At what share of Zn replaced by Mg does the band gap of ZnO (zinc blende) come to 1.4 eV, within 0.1 eV? Calculations with PBEsol in SIESTA 5.4.2 will settle this. We should keep in mind that runs can only be made at the following settings: 0, 25, 50, 75 and 100 %.

The first run, at 50 %, gives 1.9 eV.

We are too high, but one run does not show which direction lowers the value. A second run at 75 % gives 2.6 eV.

The straight line through the two most recent results crosses the target close to 32 %. So we run at 25 %, the nearest setting, and get 1.4 eV.

The result is close enough to the target of 1.4 eV, and no further runs are needed.